Using r2SCAN in VASP, we calculate the band gap of 16 crystals that contain zinc one by one until a value of 0.7 eV, within 0.1 eV, is found. Prior to these calculations, the structures were relaxed with PBE.

The following table gives the mean atomic mass, which is known for all candidates.

\begin{tabular}{lr}
\hline
candidate & mean atomic mass (u) \\
\hline
ZnAl2Se4 (Aem2) & 62.18 \\
Mg6ZnCdO8 (C2/m) & 28.23 \\
Mg2ZnPbTe4 (R3m) & 103.95 \\
Y2ZnSe4 (spinel) & 79.87 \\
Mg3ZnS4 (Cm) & 33.32 \\
ZnNi4Pb (P-6m2) & 84.56 \\
ZnSnBi2 (R3m) & 150.51 \\
ZnCuO2 (P-6m2) & 40.23 \\
MgZn2CdTe2Se2 (Cmm2) & 85.08 \\
Zn2AlPt3 (P4/mmm) & 123.83 \\
CdZnS2 (P-4m2) & 60.48 \\
Mg3Zn4Se5S2 (R3m) & 56.67 \\
ZnPbTeS (Pmmn) & 108.06 \\
ZnGaHgSb2 (P2/m) & 115.84 \\
ZnCl2 (I-42d) & 45.43 \\
Zn4PbS5 (I-4m2) & 62.90 \\
\hline
\end{tabular}

Earlier results for crystals that contain zinc show a tendency for the band gap to be smaller when the mean atomic mass is higher. This is used to guide the selection.

1. The search begins with Mg6ZnCdO8. Its band gap is 3.2 eV.
2. Because this is too high, the search moves to ZnNi4Pb, a crystal with a higher mean atomic mass of 84.56 u. Its result is 0.0 eV.
3. A straight line through the last two results puts the target at a mean atomic mass of about 72.24 u. Of the crystals left, Y2ZnSe4 comes nearest, with 79.87 u, and gives 0.7 eV.

This crystal matches the target of 0.7 eV within the tolerance and is the one that was looked for.